At which strain along [010] under uniaxial stress does the density of TiPd (Pmma) reach 8.162 g/cm³, within 0.007 g/cm³? This is determined here through r2SCAN calculations in VASP. The runs were restricted to 0, +1.5, +3 and +4.5 %, and no other settings can be evaluated.

The search begins at 0 %, which gives 8.275 g/cm³.

At this stage the result is too high. It is known that stretching a crystal usually lowers its density. The search therefore moves to +3 %, where the value is 8.166 g/cm³. This lies within the tolerance, and the search ends here.